The task is to find, among 12 crystals that contain potassium, a crystal with a formation energy of -0.8257 eV/atom to within 0.0700 eV/atom. Each candidate is calculated in turn with r2SCAN in VASP. The mean nearest-neighbour distance of each candidate is known from earlier calculations and is listed in the following table.

```
candidate          structure  mean nearest-neighbour distance (Å)
K3NaTe2O8              P-3m1                                2.035
K3SbCl6                Fm-3m                                2.920
KNbCdWO6               F-43m                                2.130
KTaO3       cubic perovskite                                2.163
K3LiO2                 Pn-3m                                2.655
KYSn2O6               P4/mmm                                2.168
K2GeSnI6                  Pm                                2.977
KAu5                  P6/mmm                                2.883
KNa3In4Te8              P422                                3.019
K3Sb                P6_3/mmc                                3.545
KInTeS                  Pmm2                                2.730
K2PbBr6               P4/mnc                                2.888
```

Since earlier results for crystals that contain potassium show a larger mean nearest-neighbour distance mostly accompanying a higher formation energy, the search among them relied on this tendency. Starting with KTaO3, the calculated formation energy is -2.9537 eV/atom. Since the result lies below the target, we turn to a crystal with a larger mean nearest-neighbour distance, namely K3Sb (3.545 Å), which yields -0.5524 eV/atom. To bring the result down, we choose a crystal with a smaller mean nearest-neighbour distance, K2GeSnI6 at 2.977 Å, which gives -1.0541 eV/atom. The result is below the target, so KNa3In4Te8, with a larger mean nearest-neighbour distance of 3.019 Å, is calculated next and gives -0.7785 eV/atom. This is the crystal that was sought, and the search ends here.